**Biaxial strain in the (001) plane required for a target minimum direct gap in SnO2 (I4_1/amd)**

The question is which biaxial strain in the (001) plane brings the minimum direct gap of SnO2 (I4_1/amd) to 1.76 eV, with a tolerance of 0.01 eV. It is answered with PBE+D3 calculations in GPAW. Before the present calculations, each structure was relaxed with PBEsol. Only the following settings can be computed: -1.2, 0, +1.2 and +2.4 %.

A first run at 0 % yields 1.73 eV. The result lies below the target. With only one run the trend is unknown, so +2.4 % is tried next and gives 1.66 eV. The linear estimate from the last two runs is about -1.0 %. The closest setting that can be run is -1.2 %, and it gives 1.76 eV. The value falls inside the tolerance, which ends the search.

The following table gives every run described above, in chronological order.

| strain (%) | minimum direct gap (eV) |
|---|---|
| 0 | 1.73 |
| 2.4 | 1.66 |
| -1.2 | 1.76 |